For YScGaN3 (Imm2), find the biaxial strain in the (001) plane that gives a density of 5.89 g/cm³, to within 0.03 g/cm³. You compute each setting with PBEsol in VASP 6.6.1. For this task, you pick your runs from -3, -1.5, 0, +1.5 and +3 % and from nothing else.

You start at 0 % and obtain 5.77 g/cm³. The current value is too low. From physics we know that stretching a crystal usually lowers its density, so -3 % is the sensible next choice. It yields 6.01 g/cm³.

Drawing a straight line through the last two results puts the target near -1.5 %. The run at -1.5 %, the nearest setting, gives 5.89 g/cm³. That meets the target within the tolerance. The search ends here, after three runs.